## GaS (R-3m): the number of layers required for a given band gap

The number of layers at which the band gap of GaS (R-3m) reaches 1.87 eV, within 0.04 eV, was determined by calculations with PBEsol+D3(BJ) in Quantum ESPRESSO. Structural relaxation had been carried out beforehand with PBE+D3(BJ). Only 1, 2, 3 and 4 layers are available as settings for these runs.

A value of 2.34 eV was obtained from the first run, at 1 layer. Since the first run already used an extreme setting and its value came out too high, the search could only continue in one direction. The next run was made at 2 layers, which gave 1.88 eV. With this result the target of 1.87 eV is reached within the tolerance, and the search was ended after two runs.